### A search among films that contain indium for a given band gap: progress report

Among 10 films that contain indium, we want one with a band gap of 1.184 eV, accepting a deviation of up to 0.050 eV. The candidates are run one by one with PBEsol in VASP. For each candidate, the mean nearest-neighbour distance is known from previous calculations, as listed below.

```
candidate	crystal structure	film	mean nearest-neighbour distance (Å)
InP(110)	–	8 Å, In at the surface	2.61
Sc2GaInO6(10-10)	P-3m1	5.8 Å	1.99
AlGaInSb3(010)	Imm2	8.9 Å	2.68
Ga3In2As5(11-20)	R3m	6.2 Å	2.50
GaIn2Sb3(100)	I-4m2	4.5 Å	2.71
Ga2In3As5(11-20)	R3m	8.4 Å	2.51
In2O3(0001)	R-3c	4.9 Å	2.03
InAgO2(10-10)	R-3m	3.8 Å	2.05
In3SbAsP(010)	Cm	8.7 Å	2.59
InAu(001)	–	9 Å, Au at the surface	2.77
```

We let earlier results guide the search. For films that contain indium, those with a larger mean nearest-neighbour distance have mostly shown a smaller band gap.

The first candidate is Sc2GaInO6(10-10), and its band gap comes out as 1.378 eV.

Too high. We therefore moved to a larger mean nearest-neighbour distance and took InAgO2(10-10), with 2.05 Å. It yields 0.000 eV.

The last two results define a straight line that reaches the target at a mean nearest-neighbour distance of about 2.00 Å. Among those left, In2O3(0001) is closest (2.03 Å), and its result is 1.209 eV.

This crystal meets the target within the tolerance, so no further candidates were needed after three runs.